A search of crystals that contain tin for a specified transverse speed of sound

Using MACE-MPA-0 in MACE, the transverse speed of sound is calculated for one candidate after another, in order to find which of 13 crystals that contain tin reaches 2.427 km/s within 0.080 km/s. For each candidate, the mean nearest-neighbour distance has already been calculated. The values are as follows.

| candidate | structure | mean nearest-neighbour distance (Å) |
|---|---|---|
| TiCo2Sn | Heusler | 2.62 |
| Si3Sn3N8 | Cc | 1.82 |
| SrTi2SnO6 | Fm-3m | 2.14 |
| Ti2SnPb3O9 | Cm | 2.02 |
| HfSiGeSnO8 | Cmm2 | 1.87 |
| InCoSn2 | P-6m2 | 2.68 |
| Cd4SiSnO8 | F-43m | 1.96 |
| Co6SiGeSn | P-6 | 2.32 |
| GeSnSeS | P4/mmm | 2.85 |
| Hf2SiSnO8 | I-4m2 | 1.85 |
| ZrHfSiSnO8 | I-4m2 | 1.86 |
| SiGe2SnO8 | C2/m | 1.86 |
| SrTi2SnO6 | Amm2 | 1.98 |

Among crystals that contain tin, the transverse speed of sound has in earlier results mostly fallen as the mean nearest-neighbour distance rises, and the search is guided accordingly. Starting with HfSiGeSnO8, the calculated transverse speed of sound is 4.121 km/s. As the value exceeds the target, the next candidate should have a larger mean nearest-neighbour distance. This is TiCo2Sn, at 2.62 Å, which gives 2.450 km/s. The result matches the target of 2.427 km/s within the tolerance, so this crystal is the one looked for, found after two runs.